The volume per atom of ZrAs (P6_3/mmc) is to be brought to 20.946 Å³, within 0.030 Å³, by varying the biaxial strain in the (0001) plane. Each run is a PET-MAD-S 1.6 calculation in UPET. Runs are possible only at the following settings: -1, 0, +1 and +2 %.

A first run at 0 % yields 20.562 Å³. So far the value is too low, and stretching a crystal usually gives it more volume. Hence the next run uses +2 %. Result: 20.945 Å³. That is within the tolerance. The search stops here, after two runs.